Here 14 crystals of space group P-4m2 that contain nitrogen are screened for a density of 5.58 g/cm³, with a tolerance of 0.09 g/cm³, by calculating one candidate after the other with MACE-MPA-0+D3(BJ) in MACE. The mean atomic mass, known beforehand for all candidates, is given in the table below.

\begin{tabular}{lr}
\hline
candidate & mean atomic mass (u) \\
\hline
InAlN2 & 42 \\
YGaN2 & 47 \\
GaAl3N4 & 26 \\
KTiCuN2 & 36 \\
AlBN2 & 16 \\
ScAlN2 & 25 \\
YScN2 & 40 \\
Al2GaInN4 & 37 \\
RbTiCuN2 & 45 \\
B2AsN & 28 \\
YInN2 & 58 \\
GaAlN2 & 31 \\
In2PN & 69 \\
GaBN2 & 27 \\
\hline
\end{tabular}

Earlier results for crystals of space group P-4m2 that contain nitrogen show that those with a higher mean atomic mass mostly have a higher density, which helps guide the choice of the next candidate. YGaN2 was calculated first and gives a density of 5.31 g/cm³. The result is too low, so a crystal whose mean atomic mass is higher comes next. That is YInN2 (58 u), which gives 5.62 g/cm³. This crystal fits the requirement, so no further candidates need to be checked.